Aim of this experiment: find the pressure that brings the lattice parameter a of WC (WC type) to 2.891 Å (tolerance 0.001 Å). Method: LDA, as implemented in VASP. Keep in mind that calculations are possible at 0, 2.5, 5 and 7.5 GPa and at no other settings.

Run 1 is made at 7.5 GPa. Result: 2.873 Å. Known from physics: pressure usually shortens the lattice parameters. With the current value too low, the search moves to 2.5 GPa and obtains 2.884 Å.

Drawing a straight line through the last two results, we expect the target near -0.7 GPa. The closest setting we can use is 0 GPa. It gives 2.891 Å. With this, the target of 2.891 Å is met within the tolerance, and the search stops.